Screening crystals of three elements for a given transverse speed of sound

I went looking among 13 crystals of three elements for one with a transverse speed of sound of 2.350 km/s (tolerance 0.090 km/s), running UPET with PET-MAD-S 1.6 on one candidate after another.

Here is the mean nearest-neighbour distance for each candidate, taken from earlier calculations:

| candidate | mean nearest-neighbour distance (Å) |
|---|---|
| Mg4HfN4 (P-43m) | 2.092 |
| Zn4TeS3 (P3m1) | 2.367 |
| Ga5Sb3P2 (Imm2) | 2.460 |
| SrLaBi (Imm2) | 3.371 |
| KNa3Au8 (P3m1) | 2.935 |
| InCuSe2 (Pmn2_1) | 2.459 |
| In4TeS3 (C2/m) | 2.581 |
| K4PCl (P-6m2) | 3.186 |
| Al5SbP4 (Imm2) | 2.403 |
| CdSnP2 (I-42d) | 2.538 |
| Sn5PbC6 (P3m1) | 2.193 |
| Zr2SiN4 (I-42d) | 1.841 |
| In4Se3S3 (R32) | 2.632 |

For crystals of three elements, previous results suggest that a larger mean nearest-neighbour distance tends to mean a lower transverse speed of sound, and I picked candidates accordingly.

1. First up was Ga5Sb3P2, at 2.680 km/s.
2. That was too high. I tried In4Se3S3 next, with a mean nearest-neighbour distance of 2.632 Å, which is larger, and found 1.986 km/s.
3. The last two points, on a straight line, suggest a mean nearest-neighbour distance of about 2.542 Å. Among those left, CdSnP2 is nearest with 2.538 Å. It came out at 2.339 km/s.

So this is the crystal I was looking for, and I stopped after three runs.